Searching among sheets that contain sulfur for a given interlayer binding energy

The task is to find which of 8 sheets that contain sulfur has an interlayer binding energy of 0.23 J/m², within 0.01 J/m². The interlayer binding energy is calculated for one candidate at a time, with rev-vdW-DF2 in Quantum ESPRESSO.

For reference, the table lists the layer spacing of each candidate, taken from earlier calculations.

| candidate | form | layer spacing (Å) |
|---|---|---|
| MoSeS | turned 180°, S over Se | 6.9195 |
| HfSeS | parallel, Se over Hf | 6.1913 |
| TaS2 | parallel, S over a hollow | 6.0945 |
| SnTeS | parallel, Te over S | 7.0794 |
| WS2 | parallel, S over S | 6.8191 |
| SnSeS | parallel, Se over S | 6.8176 |
| NiSO | turned 180°, O over O | 4.5018 |
| In2SeS | turned 180°, S over Se | 9.0472 |

Among sheets that contain sulfur, a larger layer spacing has mostly gone together with a lower interlayer binding energy in earlier results. This trend, which we apply only within sheets that contain sulfur, guides our choice.

1. NiSO is calculated first, and its interlayer binding energy is 0.60 J/m².
2. The result is too high, so we pick SnTeS, which has a larger layer spacing of 7.0794 Å. Its calculation gives 0.20 J/m².
3. A straight line through the last two results puts the target at a layer spacing of about 6.8861 Å. Of the candidates left, MoSeS comes nearest with 6.9195 Å, and it gives 0.24 J/m².

This crystal satisfies the target of 0.23 J/m², which ends the search.